The question is at which biaxial strain in the (001) plane the mean nearest-neighbour distance of BaSnO3 (cubic perovskite) reaches 2.2675 Å, within 0.0006 Å. Calculations with PBE in VASP answer it. No runs can be made at settings other than -0.5, 0, +0.5 and +1 %.

The search starts at 0 %. The result is 2.2625 Å.

The current value is too low. It is known that stretching a crystal usually moves its atoms apart. The next setting is chosen on that basis. The run uses +1 %. It gives 2.2672 Å.

The condition is fulfilled. No further runs are needed.